On the choice of shear strain between [110] and [001] for a specified mean nearest-neighbour distance in Ba2AgSb (Heusler)

The question is at which shear strain between [110] and [001] the mean nearest-neighbour distance of Ba2AgSb (Heusler) reaches 3.5970 Å, within 0.0040 Å. It is answered by calculations with PBE in GPAW. At settings other than 0, +1.12, +2.25 and +3.38 %, no runs could be done.

Starting at +3.38 %, one obtains 3.5627 Å. Since the search began at an end of the range and the result there is too low, only one side of the range is left to examine. The calculation at +2.25 % gives 3.5835 Å.

A straight line fitted through the two latest points meets the target near +1.5 %. The closest setting available, +1.12 %, yields 3.6043 Å. Between the adjacent settings +1.12 % and +2.25 % the result passes the target of 3.5970 Å without either value lying within the tolerance. The nearest result is that of +1.12 %, 3.6043 Å. Interpolating linearly, the target would be reached at about +1.5 %.